Locating a desired minimum direct gap among crystals that contain arsenic

Which of 12 crystals that contain arsenic comes to a minimum direct gap of 1.6 eV, within 0.1 eV? Calculations with PBE+D4 in CP2K 2026.2, made one candidate at a time, answer this. The crystal structures were relaxed beforehand with a different method, PBEsol. The search draws on the known mean atomic mass of each candidate, given in this table.

```
candidate            mean atomic mass (u)
Al5Ga2InSb2As6 (Pm)                 67.64
AgAsS2 (R-3)                        61.73
Al5As3P2 (Imm2)                     42.16
Al5Ga2InAs6P2 (Pm)                  56.29
Ga2AsP (Cm)                         61.34
Al4Ga4SbAs7 (Pm)                    64.56
GaIn2AsP2 (Imm2)                    72.71
AlGaIn3As5 (Cm)                     81.58
BaAlAsO3F2 (P-62c)                  40.65
In3AsP2 (I-4m2)                     80.22
Al3InAs3P (Pm)                      56.44
CaMg2As2 (P-3m1)                    47.71
```

Earlier results show a tendency among crystals that contain arsenic: a higher mean atomic mass mostly goes with a smaller minimum direct gap. This served as a guide for the choice. I began with BaAlAsO3F2, which gave 2.6 eV. This is too high, so I turned to a crystal with a higher mean atomic mass: Ga2AsP, whose mean atomic mass is 61.34 u. It gave 1.1 eV. I estimated the required mean atomic mass at about 54.44 u with a straight line through the last two points. Al5Ga2InAs6P2, at 56.29 u, was the closest match left and gave 1.3 eV. A straight line through the last two results put the target at a mean atomic mass of about 48.71 u. Of the remaining candidates, CaMg2As2 came nearest (47.71 u) and gave 1.6 eV. With this result inside the tolerance, this crystal is the one sought, found after four runs.